This search looks for the biaxial strain in the (001) plane that brings the band gap of SiO2 (rutile) to 5.0 eV within 0.1 eV, using ABINIT with LDA. The structures used here were relaxed beforehand with PBEsol. Only the following settings are available for runs: 0, +0.8, +1.6 and +2.4 %.

To begin, we calculate at 0 %. The result is 5.4 eV. With the first run at the end of the range already too high, every remaining candidate lies on one side. The workflow picks +0.8 % and obtains 5.3 eV. We are getting closer but are not there yet, so we continue to +2.4 % and obtain 5.0 eV. The result falls within the tolerance, which completes the search.